At which volume per atom does InP (zinc blende) have a pressure of −3.4 GPa, within 0.4 GPa? The calculations below, done with r2SCAN0 in the unnamed code, answer this. The available settings for runs are 23.657, 24.16, 24.663, 25.67, 25.772, 26.174 and 26.677 Å³, and no others.

The first run, at 25.772 Å³, gives −1.3 GPa. The value so far is too high. Since a smaller volume means a higher pressure, the next run was 26.677 Å³, which gave −3.3 GPa. This meets the target of −3.4 GPa within the tolerance, and the search stops after two runs.